The following question is considered: which of 9 crystals that contain phosphorus has a transverse speed of sound of 4.7 km/s, within 0.1 km/s? The transverse speed of sound is obtained with PBEsol in VASP, one candidate after another.

The mean atomic mass of each candidate is already known and is listed in the table below.

```
candidate	mean atomic mass (u)
In4AsP3 (Pm)	78
Ga4As3P (P-43m)	67
MgAs2P2 (P2_1/c)	47
AlInAsP (Pmm2)	62
InBPN (P3m1)	43
BaSbPO2 (P4/mmm)	64
B4Sb2AsP (I-42m)	49
Al3P2N (Imm2)	26
Al2In2SbP3 (Pm)	62
```

For crystals that contain phosphorus, a higher mean atomic mass has mostly been found to go with a lower transverse speed of sound in earlier results, and the choice of the next candidate is guided accordingly. For the first candidate, InBPN, the calculation gives 3.9 km/s. This result is too low, so a crystal with a lower mean atomic mass is taken next: Al3P2N, with a mean atomic mass of 26 u. It gives 4.7 km/s. The target of 4.7 km/s is met within the tolerance, and the search among the crystals ends here.